The task is to find which of 16 zirconium-doped crystals that contain oxygen has a change in volume per atom of -3.0 %, within 0.2 %. The change in volume per atom is calculated with PET-OMat-S in UPET, one candidate at a time.

For each candidate, the distance to the site's neighbours is already known from previous calculations, and the table below gathers them.

| candidate | crystal structure | defect | mean distance to neighbours (Å) |
|---|---|---|---|
| In2O3 | R-3c | Zr-doped, cell of 30 atoms | 2.146 |
| YNbO4 | P2/c | Zr-doped, cell of 24 atoms | 2.252 |
| HfGeO4 | I4_1/a | Zr-doped, cell of 24 atoms | 2.220 |
| Na3BiO4 | P2/c | Zr-doped, cell of 32 atoms | 2.166 |
| Ba3V2O8 | R-3m | Zr-doped, cell of 26 atoms | 1.961 |
| MgTaNbO6 | P-42_1m | Zr-doped, cell of 36 atoms | 2.097 |
| BiFeO3 | R3c | Zr-doped, cell of 40 atoms | 2.112 |
| TiO2 | P4_2/mnm | Zr-doped, cell of 24 atoms | 2.090 |
| MgHfTiO5 | C2/m | Zr-doped, cell of 48 atoms | 2.104 |
| ScNbO4 | Pmc2_1 | Zr-doped, cell of 24 atoms | 2.176 |
| Ca2Nb2O7 | Fd-3m | Zr-doped, cell of 44 atoms | 2.086 |
| ScTaO4 | P2/c | Zr-doped, cell of 24 atoms | 2.120 |
| TaNO | P2_1/c | Zr-doped, cell of 24 atoms | 2.186 |
| Sr2TiO4 | I4/mmm | Zr-doped, cell of 35 atoms | 2.077 |
| MgTa2O6 | P4_2/mnm | Zr-doped, cell of 36 atoms | 2.096 |
| LaTiNO2 | I2_12_12_1 | Zr-doped, cell of 30 atoms | 2.170 |

For zirconium-doped crystals that contain oxygen, previous results indicate that the distance to the site's neighbours and the change in volume per atom tend to move in opposite directions, those with a larger distance to the site's neighbours mostly having a smaller change in volume per atom. We use this to pick candidates.

First we calculate Zr-doped Ba3V2O8, which gives 4.0 %. Since the value is too high, the next candidate is Zr-doped YNbO4, with a larger distance to the site's neighbours of 2.252 Å. Its result is -2.9 %. With this, the crystal that matches the target of -3.0 % has been found.